Calculations with PET-OMat-S in UPET are used to find the pressure at which the lattice parameter b of InSb3Se2O4 (Amm2) comes to 5.133 Å, within 0.009 Å. For this question, results can be obtained at 0, 4, 8 and 16 GPa only.

A first run was made at 0 GPa, giving 5.319 Å. The result so far is too high. Given that pressure usually shortens the lattice parameters, the appropriate next setting is 4 GPa, and the value obtained with it is 5.264 Å. The linear estimate based on the last two runs is about 13.5 GPa. Since 16 GPa is the nearest available setting, it was chosen, giving 5.136 Å. The result lies within the tolerance of the target, and no further runs are made. In total, three runs were required.